To find which of 10 crystals of space group Cm reaches a density of 5.9 g/cm³ within 0.1 g/cm³, calculations with MACE-MPA-0 in MACE are made candidate by candidate.

Already known for each candidate is the mean atomic mass, given in the following table.

```
candidate        mean atomic mass (u)
Ge2SnTe3                       107.80
Zn4Hg4Se3S5                     91.32
BiSb3Te4Se2                    124.26
ScBAs2                          51.40
Cu4Hg2GePbSe2S6                 80.34
Si2GeSnC                        51.90
AlGa2BN4                        29.16
Si5Ge3Sn2                       59.57
SiGeN2O                         28.95
Al2GaSb3                        81.49
```

For crystals of space group Cm, earlier results indicate that the density is mostly higher where the mean atomic mass is higher. The search uses this as a guide.

First comes Al2GaSb3, with a density of 4.5 g/cm³. Too low a result calls for a higher mean atomic mass, and BiSb3Te4Se2, with 124.26 u, gives 6.2 g/cm³. Linear estimation from the last two results suggests a mean atomic mass of about 116.71 u. Nearest among those left is Ge2SnTe3, with 107.80 u, which gives 5.9 g/cm³. The target of 5.9 g/cm³ is met by Ge2SnTe3, which gives 5.9 g/cm³.